This section seeks the biaxial strain in the (001) plane at which ZnSn3O4 (Pmm2) attains a minimum direct gap of 1.86 eV, to within 0.01 eV, using PBE+D3 as implemented in CP2K 2026.2. Calculations are available only at 0, +1, +2 and +3 %, so the answer can be given only in terms of these settings.

Starting at +1 %, the first run returns 1.83 eV. The result falls short of the target, and because one run gives no indication of direction, a second run at +2 % is needed. It returns 1.86 eV. No further calculation is required, as this result already lies within the tolerance.